Searching among crystals of space group F-43m that contain oxygen for a chosen density

There are 8 crystals of space group F-43m that contain oxygen to choose from, and the target is a density of 2.3 g/cm³, within 0.1 g/cm³. Each candidate gets its own LDA calculation in ABINIT 10.8.3.

Known values of mean atomic mass for all candidates are collected below.

```
candidate  mean atomic mass (u)
SnSiO4                     35.1
GeSnO4                     42.6
TiSiO4                     23.3
TiGeO4                     30.7
HfSiO4                     45.1
GeCO4                      24.8
KLiTaNbO6                  41.6
ZrSiO4                     30.6
```

A useful pattern holds for crystals of space group F-43m that contain oxygen in earlier results: a higher mean atomic mass mostly comes with a higher density. The search starts with HfSiO4, which gives 3.4 g/cm³. Since the value is above the target, SnSiO4 follows, its mean atomic mass of 35.1 u being lower. It returns 2.7 g/cm³. By a linear estimate from the last two results, the target lies near a mean atomic mass of 29.4 u. The closest remaining candidate is ZrSiO4, at 30.6 u, which yields 2.2 g/cm³. That matches the target of 2.3 g/cm³, so this crystal is the one sought.